For Hf3Ge2 (P4/mbm), the biaxial strain in the (110) plane is sought at which the density equals 11.99 g/cm³ to within 0.01 g/cm³. The calculations use CHGNet 0.3.0 in the chgnet package. The runs are restricted to the settings -3, -2, -1 and 0 %. Intermediate values cannot be computed.

The search begins at 0 %, with a result of 11.91 g/cm³. The value obtained is too low. Physically, stretching a crystal usually lowers its density. The search accordingly proceeds to −1 %, with a result of 11.99 g/cm³. This agrees with the target of 11.99 g/cm³ within the tolerance. The search stops.